## Search among crystals that contain cadmium for a given minimum optical phonon frequency

One candidate at a time, MACE-MPA-0 calculations in MACE are used to find which of 10 crystals that contain cadmium reaches a minimum optical phonon frequency of 28.77 cm⁻¹, to within 2.00 cm⁻¹. Values of bulk modulus for the candidates are known from earlier calculations and are given in the following table.

```
candidate	bulk modulus (GPa)
Cd3Hg2Te5 (R3m)	34.5
Cd4Te2SeS (R3m)	38.2
Ti4AlCdC2 (P-6m2)	123.5
CdPb2S3 (P-3m1)	56.3
CdGeN2 (P3m1)	117.8
CaZnCdS3 (P3m1)	45.0
Mg3CdHg4O8 (Pm)	65.2
Cd4HgTe3S2 (Cm)	38.3
Cd7Se2S5 (R3m)	47.3
MgZn2CdTe4 (P-4m2)	39.2
```

Earlier results for crystals that contain cadmium show that those with a higher bulk modulus mostly have a higher minimum optical phonon frequency. This trend, which holds for crystals that contain cadmium, was used to guide the choice.

The search begins with CdPb2S3, which gives 40.60 cm⁻¹. To bring the value down, Cd3Hg2Te5 is calculated (bulk modulus 34.5 GPa, lower): 17.67 cm⁻¹. The target corresponds, by a straight line through the two latest results, to a bulk modulus of about 45.1 GPa. CaZnCdS3 is closest at 45.0 GPa. It gives 28.19 cm⁻¹. This crystal is the one sought, and the search ends here.